### Target volume per atom within crystals of space group Cm

Goal: find which of 11 crystals of space group Cm has a volume per atom of 10.88 Å³, within 0.60 Å³. We calculate the volume per atom one candidate at a time with PET-MAD-S 1.6 in UPET.

For guidance, the mean atomic mass of each candidate, already known:

| candidate | mean atomic mass (u) |
|---|---|
| B4SbAs3 | 48.72 |
| GaInAsP | 72.61 |
| SnC7 | 25.35 |
| Al2Ga2InAs5 | 68.28 |
| TaNb4N5 | 62.26 |
| HfTa | 179.72 |
| Zr3HfSi8 | 56.40 |
| TaWMo2As6 | 100.62 |
| AlIn2As2P | 72.91 |
| Ge4As2IBr | 80.90 |
| Ga5InN6 | 45.62 |

For crystals of space group Cm, past results show mean atomic mass and volume per atom mostly rising together: a higher mean atomic mass, a larger volume per atom. That steers the search. Starting with Ga5InN6: 12.03 Å³. Too high, so we chose SnC7, with a lower mean atomic mass of 25.35 u. It gives 10.37 Å³. That matches 10.88 Å³ within the tolerance, so this is our crystal.